This section finds the biaxial strain in the (001) plane that gives BaS (rock salt) a minimum direct gap of 2.059 eV, within 0.008 eV. All runs used PBEsol as implemented in VASP 6.6.1. Only -2, -1, 0, +1 and +2 % are available as settings for the runs.

At 0 %, the result is 2.128 eV. Since the result is too high, we tried -1 % to see the trend. It gives 2.061 eV. At -1 %, the value of 2.061 eV meets the target of 2.059 eV.